We want to find the strain along [1-100] under uniaxial stress at which the mean nearest-neighbour distance of SiC (R3m) comes to 1.8721 Å, to within 0.0020 Å, using MACE-MPA-0 calculations in MACE. The calculations can be done at -3, -1.5, 0, +1.5 and +3 % and at no other settings.

Our first calculation was done at 0 %. It gives 1.8999 Å. Our current value was too high. Physics helps here: stretching a crystal usually moves its atoms apart. That fixes the side of the next setting, -1.5 %, and the run there gave 1.8863 Å. From a linear estimate through the last two points, the target lies near -3.1 %. We ran the closest available setting, -3 %, and obtained 1.8734 Å. The value is within the tolerance, and we stopped the search at this point, after three runs in total.